Among 14 crystals of three elements, we search for one with a band gap of 6.78 eV within 0.20 eV. Candidates are computed one by one using HSE06 in VASP. Crystal structures were relaxed beforehand with PBE. Known values of mean atomic mass for all candidates are given in the following table.

| candidate | mean atomic mass (u) |
|---|---|
| Sr2TiO4 (I4/mmm) | 41.01 |
| Al2BAs3 (P3m1) | 48.26 |
| AlTlCl4 (I4/mcm) | 62.19 |
| MgCdO2 (P4/mmm) | 42.18 |
| SnPbTe2 (P4/mmm) | 145.28 |
| Na2TiCl6 (Fm-3m) | 34.06 |
| Y3InN4 (C2/m) | 54.70 |
| VCrO4 (Cmcm) | 27.82 |
| Al3InSb4 (P-43m) | 85.35 |
| PbTiO3 (cubic perovskite) | 60.61 |
| CsCaCl3 (cubic perovskite) | 55.87 |
| RuBiO3 (R3m) | 71.61 |
| HfTiS4 (P-4m2) | 59.10 |
| Li2CO3 (C2/c) | 12.31 |

Guided by earlier results for crystals of three elements, in which a higher mean atomic mass mostly accompanies a smaller band gap, the search picks candidates accordingly.

First in line is AlTlCl4, with a band gap of 4.80 eV.

Since the value is too low, Na2TiCl6 is tried next, having a lower mean atomic mass of 34.06 u. It yields 3.35 eV.

Against expectation, Na2TiCl6 moves the result away from the target, so more than mean atomic mass is at work. The search proceeds. A lower mean atomic mass is needed, and Li2CO3 (12.31 u) is calculated next, returning 6.94 eV.

Since this agrees with the target of 6.78 eV, the search ends with this crystal.